Using GPAW with GLLB-SC, candidates among 12 crystals that contain selenium are calculated one by one until one has a band gap of 1.881 eV, within 0.050 eV. All calculations start from structures relaxed with r2SCAN.

Listed below is the mean atomic mass of every candidate, known in advance.

```json
[
  {"candidate": "MgZn3Cd4Te5Se3", "structure": "Pm", "mean atomic mass (u)": 96.6},
  {"candidate": "Cd2TeSe", "structure": "P-4m2", "mean atomic mass (u)": 107.8},
  {"candidate": "Mg2TeSe", "structure": "R-3m", "mean atomic mass (u)": 63.8},
  {"candidate": "Pb2SeS", "structure": "R-3m", "mean atomic mass (u)": 131.4},
  {"candidate": "Pb2TeSe", "structure": "P4/mmm", "mean atomic mass (u)": 155.2},
  {"candidate": "TiSnSe4", "structure": "I-4", "mean atomic mass (u)": 80.4},
  {"candidate": "Pb4Se3S", "structure": "R-3m", "mean atomic mass (u)": 137.2},
  {"candidate": "Ga4SnSe7", "structure": "Pc", "mean atomic mass (u)": 79.2},
  {"candidate": "ZnCd2TeSe2", "structure": "P3m1", "mean atomic mass (u)": 96.0},
  {"candidate": "MgPbSeS", "structure": "Pmm2", "mean atomic mass (u)": 85.6},
  {"candidate": "MgSnTeSe", "structure": "P3m1", "mean atomic mass (u)": 87.4},
  {"candidate": "Zn4TeSe2S", "structure": "Pm", "mean atomic mass (u)": 72.4}
]
```

Choice of candidate uses a trend from earlier results: among crystals that contain selenium, those with a higher mean atomic mass mostly have a smaller band gap.

Beginning with Cd2TeSe gives 1.141 eV.

The result lies below the target. The next candidate therefore has a lower mean atomic mass: Zn4TeSe2S, at 72.4 u, which gives 1.429 eV.

The result is below target. Next comes Mg2TeSe, whose mean atomic mass is lower at 63.8 u, and it gives 1.899 eV.

Mg2TeSe meets the target with 1.899 eV, after three runs.